This search looks for the pressure that gives GaInTeSe (P2/m) a mean nearest-neighbour distance of 2.8427 Å, allowing 0.0020 Å. All runs are done in VASP with r2SCAN. For this search, runs are limited to 0, 1, 2 and 3 GPa.

The first run, at 0 GPa, gives 2.8856 Å. The current value is too high. Since pressure usually brings the atoms closer together, the next run moves to 2 GPa, which gives 2.8605 Å. A straight line through the last two runs reaches the target at about 3.4 GPa. The nearest available setting is 3 GPa, which gives 2.8434 Å. The result matches 2.8427 Å within the tolerance. The search ends here.

The following table records each run in the sequence in which it was performed.

```
pressure (GPa)	mean nearest-neighbour distance (Å)
0	2.8856
2	2.8605
3	2.8434
```